Matching a set shear modulus: survey of crystals of the CsCl type that contain ruthenium

Which of 8 crystals of the CsCl type that contain ruthenium has a shear modulus of 74 GPa, within 1 GPa? Candidates are calculated one by one, using MACE-MPA-0 in MACE.

For each candidate, the mean nearest-neighbour distance from previous calculations is tabulated below.

```json
[
  {"candidate": "GaRu", "mean nearest-neighbour distance (Å)": 2.631},
  {"candidate": "FeRu", "mean nearest-neighbour distance (Å)": 2.567},
  {"candidate": "ZrRu", "mean nearest-neighbour distance (Å)": 2.838},
  {"candidate": "TiRu", "mean nearest-neighbour distance (Å)": 2.665},
  {"candidate": "RuSi", "mean nearest-neighbour distance (Å)": 2.540},
  {"candidate": "HfRu", "mean nearest-neighbour distance (Å)": 2.809},
  {"candidate": "AlRu", "mean nearest-neighbour distance (Å)": 2.606},
  {"candidate": "RuGe", "mean nearest-neighbour distance (Å)": 2.620}
]
```

For crystals of the CsCl type that contain ruthenium, previous results indicate that the shear modulus is mostly lower where the mean nearest-neighbour distance is larger. The choice of the next candidate follows this trend.

The first calculation, for TiRu, yields 102 GPa.

Since the value is too high, the search moves to a larger mean nearest-neighbour distance and takes ZrRu (2.838 Å), which yields 74 GPa.

This crystal meets the requirement, and no further candidates need checking.